This section determines, by calculation with PBEsol in Quantum ESPRESSO 7.5, the pressure that gives BeS (zinc blende) an elastic constant C44 of 93.0 GPa to within 0.5 GPa. At settings other than 0, 3, 6 and 9 GPa, no runs could be done.

Starting at 0 GPa, one obtains 83.0 GPa.

At the outermost setting the first result falls short of the target. The remaining candidates all lie on one side of it, so 6 GPa follows, with the result 89.9 GPa.

By a linear estimate based on the last two runs, the target lies at about 8.7 GPa. The next run is therefore at 9 GPa, with the result 92.8 GPa.

Since this value satisfies the tolerance, the search terminates after three runs.